This study seeks the share of Se replaced by S that brings the density of ZnIn2Se4 (P-42m) to 4.877 g/cm³, within 0.050 g/cm³, by means of HSE06 calculations with VASP. Runs could be performed exclusively at 0, 25, 50, 75 and 100 %, and no intermediate settings were considered.

The search starts at 25 % and returns 4.995 g/cm³. The first value is above the target, and a single point cannot show the trend. A run at 50 % therefore follows, giving 4.735 g/cm³. Results for the neighbouring settings 25 % and 50 % lie on either side of the target of 4.877 g/cm³, and neither is within the tolerance. The best available setting is thus 25 %, which gives 4.995 g/cm³. Interpolating linearly between the two results yields an estimate of about 36 %.